I want to find, among 11 crystals of three elements, one with a band gap of 1.642 eV, within 0.070 eV. I compute the candidates one after another with HSE06 in VASP. All structures used here had first been relaxed with r2SCAN. The mean atomic mass is already known for each candidate:

| candidate | mean atomic mass (u) |
|---|---|
| LiZnAs (half-Heusler) | 49 |
| Cu3SbTe4 (I-42m) | 103 |
| YCN (C2/m) | 38 |
| Al4Sb3N (Cm) | 61 |
| Ga3Sb2As (Imm2) | 88 |
| Ga6SbP5 (P3m1) | 58 |
| In6As5P (Cm) | 91 |
| Al3SbP2 (P3m1) | 44 |
| In4BiSb3 (P-43m) | 129 |
| BaPdTe (I4_1md) | 124 |
| B2CS (I-42d) | 16 |

For crystals of three elements, earlier results show the mean atomic mass and the band gap mostly moving in opposite directions: a higher mean atomic mass, a smaller band gap. I choose the candidates with this in mind.

My first calculation is for BaPdTe. It gives 1.023 eV. Since the result falls short of the target, I choose In6As5P, with a lower mean atomic mass of 91 u. It yields 0.511 eV. The result for In6As5P moved away from the target, against the rule of thumb. The mean atomic mass is clearly not all that counts. I continue the search. With the result below the target, I go to a lower mean atomic mass and calculate YCN (38 u). It gives 1.646 eV. This crystal is the one I was looking for, so the search ends here.